# Finding the pressure that gives Ge (P6_3/mmc) a chosen lattice parameter c

For Ge (P6_3/mmc), I searched for the pressure that gives a lattice parameter c of 6.64 Å within 0.01 Å, using calculations with PET-MAD-S 1.6 in UPET. My calculations are limited to the settings 0, 1.5, 3 and 4.5 GPa.

My first run, at 3 GPa, gave 6.54 Å. Because pressure usually shortens the lattice parameters, and my value was too low, I tried 0 GPa next and obtained 6.64 Å. Since this lies within the tolerance, I took it as the final result and stopped.